### Screening crystals of four elements for a wanted minimum direct gap

We are looking among 8 crystals of four elements for one with a minimum direct gap of 5.1 eV, to within 0.1 eV. Each candidate is calculated separately with GLLB-SC in GPAW. The crystal structures were relaxed beforehand with PBEsol, not with the method used for these values. The candidates and their known mean atomic mass are listed in the table below.

```json
[
  {"candidate": "Zn3Hg3SeS5 (P3m1)", "mean atomic mass (u)": 86.43},
  {"candidate": "Zr2SiGe3N8 (Cm)", "mean atomic mass (u)": 38.61},
  {"candidate": "AlGaAsP (P3m1)", "mean atomic mass (u)": 50.65},
  {"candidate": "Ba2TaBiS6 (Fm-3m)", "mean atomic mass (u)": 85.70},
  {"candidate": "HfSi2GeO8 (Imm2)", "mean atomic mass (u)": 36.27},
  {"candidate": "BeCd2PbSe4 (Pmm2)", "mean atomic mass (u)": 94.61},
  {"candidate": "ScAl2GaN4 (P3m1)", "mean atomic mass (u)": 28.08},
  {"candidate": "Ti2Pt2SiGe (R3m)", "mean atomic mass (u)": 97.77}
]
```

Earlier results tell us that for crystals of four elements, the minimum direct gap is mostly smaller when the mean atomic mass is higher. That guides the choice here.

The first candidate is Zn3Hg3SeS5. Its minimum direct gap comes out as 1.2 eV. Too low. The next candidate is ScAl2GaN4, with a lower mean atomic mass of 28.08 u, and it gives 5.1 eV. This is within the tolerance, so the search ends with this crystal after two runs.